This search looks for a substitution energy of 2.5 eV, within 0.1 eV, among 13 gallium-doped crystals that contain carbon. Each candidate is calculated in turn, using PBE in VASP.

Below is the distance to the site's neighbours for each candidate. These values come from earlier calculations.

| candidate | crystal structure | defect | mean distance to neighbours (Å) |
|---|---|---|---|
| TaC | P6_3mc | Ga-doped, cell of 32 atoms | 2.07 |
| Si5GeC4 | Cm | Ga-doped, cell of 30 atoms | 2.03 |
| Si5Ge3C2 | R3m | Ga-doped, cell of 30 atoms | 2.36 |
| Ti2AlC | P6_3/mmc | Ga-doped, cell of 32 atoms | 2.97 |
| Ti4Al2CN | P-3m1 | Ga-doped, cell of 32 atoms | 2.94 |
| WSiC2 | P3m1 | Ga-doped, cell of 32 atoms | 2.04 |
| Zr4AlCdC2 | P-6m2 | Ga-doped, −0.75% biaxial strain in the (0001) plane, cell of 32 atoms | 3.17 |
| Si5SnC6 | P3m1 | Ga-doped, cell of 36 atoms | 2.05 |
| SiC | P6_3mc | Ga-doped, cell of 32 atoms | 2.01 |
| Si2GeC | P3m1 | Ga-doped, cell of 36 atoms | 2.23 |
| HfTiSi2C4 | P3m1 | Ga-doped, cell of 32 atoms | 2.09 |
| Si2SnC3 | P3m1 | Ga-doped, cell of 24 atoms | 2.02 |
| CaCN2 | R-3m | Ga-doped, cell of 32 atoms | 1.73 |

The search relies on a rule for gallium-doped crystals that contain carbon. From earlier results, those with a larger distance to the site's neighbours mostly show a lower substitution energy.

The search begins with Ga-doped Si5SnC6, which gives 2.0 eV. The result is below the target. Next is Ga-doped SiC, whose distance to the site's neighbours is smaller, at 2.01 Å. It gives 2.5 eV. The search is complete. This is the crystal it was looking for.